We want the thickness of a film with (001) faces that brings the surface energy of NbIrSi (Pnma) to 3.010 J/m², give or take 0.008 J/m². Calculations with r2SCAN, run in VASP, are used to find it. Worth bearing in mind that runs are limited to 3.6, 7.3, 10.9 and 14.5 Å.

Starting at 7.3 Å, the result is 2.927 J/m². That is too low, and one run does not show which way to go, so a second run is made at 3.6 Å. It gives 2.646 J/m². The value moved away from the target, so we turn back and try 14.5 Å on the other side, which gives 3.009 J/m². That is near enough to 3.010 J/m². Search finished after three runs.

Summary of the runs, in chronological order:

```
thickness (Å),surface energy (J/m²)
7.3,2.927
3.6,2.646
14.5,3.009
```